This section searches 17 crystals of three elements for a maximum zone-centre phonon frequency without LO shift of 244.04 cm⁻¹, with a tolerance of 20.00 cm⁻¹. The calculations use PW91 in SIESTA 5.4.2 and proceed candidate by candidate. Previous calculations supply the volume per atom for all candidates. They are listed below.

```
candidate         structure  volume per atom (Å³)
Zn2TeSe                P3m1                26.277
Hg2SeS                 P3m1                27.905
MgAlRh2             Heusler                14.268
Ge2SnC                P-6m2                20.584
CuAg5Sn2               Pmm2                18.816
K2NiO2               I4/mmm                20.189
LaLuO3                 R-3c                15.119
Na3CuCl4              P-43m                26.743
Al4As3P                  Cm                23.064
Li2MgSb            P6_3/mmc                22.853
GaH2F                P4/mmm                12.006
BaSnO3     cubic perovskite                14.909
HfNiSi         half-Heusler                16.206
LiRhO2                 R-3m                 9.768
GeSb2S4               I-4m2                24.002
Lu2MgAl             Heusler                23.156
PdPbS2                 Imma                23.015
```

Among crystals of three elements, a larger volume per atom has in earlier results mostly gone together with a lower maximum zone-centre phonon frequency without LO shift. The search draws on this tendency.

For BaSnO3, the first candidate, the calculation yields 587.95 cm⁻¹. Too high a result points to a crystal with a larger volume per atom. The choice is K2NiO2, with 20.189 Å³. It yields 795.67 cm⁻¹. Against the rule of thumb, K2NiO2 lies further from the target than before. The volume per atom is therefore not the only influence. The search goes on. The next candidate, Na3CuCl4, has a larger volume per atom of 26.743 Å³, since the last result was too high. It gives 214.94 cm⁻¹. The last two results define a straight line. It reaches the target at a volume per atom of roughly 26.415 Å³, so Zn2TeSe, at 26.277 Å³, is next. Its value is 210.87 cm⁻¹. With Zn2TeSe, the search moves away from the target. The volume per atom clearly does not account for everything. We proceed nonetheless. Since the value is too low, the next candidate should have a smaller volume per atom. For GeSb2S4 (24.002 Å³), the result is 215.57 cm⁻¹. The result falls short of the target. We therefore turn to Lu2MgAl, whose volume per atom of 23.156 Å³ is smaller. Its value is 241.42 cm⁻¹. This value is close enough to the target of 244.04 cm⁻¹. The search among the crystals ends here.